The search covers 10 crystals with the cubic perovskite structure that contain oxygen. Band gap is calculated successively with PBEsol in the unnamed plane-wave code until a value within 0.09 eV of 1.74 eV is found. For each candidate, the shortest interatomic distance from earlier calculations is listed below.

```
candidate  shortest distance (Å)
LaNiO3                      1.89
SrMoO3                      1.98
PbGeO3                      1.92
KTaO3                       1.99
SrHfO3                      2.05
AgNbO3                      1.98
SnPbO3                      2.04
TaTlO3                      2.02
SrCoO3                      1.88
TaAgO3                      1.98
```

For crystals with the cubic perovskite structure that contain oxygen, earlier results indicate that the band gap is mostly larger where the shortest interatomic distance is larger. Candidates are selected accordingly.

For LaNiO3, the first candidate, the calculation gives 0.00 eV. The value is too low. SrMoO3, whose shortest interatomic distance is larger at 1.98 Å, is calculated next and gives 0.00 eV. Below target. A candidate with a larger shortest interatomic distance is taken: SrHfO3, shortest interatomic distance = 2.05 Å, giving 3.72 eV. Linear estimate from the last two results: shortest interatomic distance ≈ 2.01 Å. Nearest remaining candidate: TaTlO3 (2.02 Å), result 0.61 eV. A straight line through the last two results puts the target at a shortest interatomic distance of about 2.03 Å. Of the candidates left, SnPbO3 comes nearest, at 2.04 Å, and it gives 1.41 eV. The search ended without a match. Based on the results so far and the rule that guided the search, the wanted crystal should have a shortest interatomic distance between 2.04 Å and 2.05 Å. None of the untried candidates lies in that range. The closest result was that of SnPbO3, at 1.41 eV.